The strain along [1-100] under uniaxial stress at which Ge3N4 (P6_3/m) has a minimum direct gap of 2.05 eV (tolerance 0.01 eV) is determined from a series of optB88-vdW calculations with SIESTA. Lattice parameters and atomic positions come from an earlier relaxation with PBEsol. Calculations are available only at 0, +0.5, +1 and +1.5 %.

Run 1: 0 %, result 2.16 eV. Run 1 was placed at a boundary setting and returned a value above the target. All remaining candidates lie on one side of it. The next run, at +0.5 %, returned 2.13 eV.

The straight line through the previous two results meets the target at roughly +1.83 %, so the next run is at +1.5 %, the closest setting available. It gives 2.05 eV. The deviation from the target 2.05 eV is within the tolerance, so the search stops here.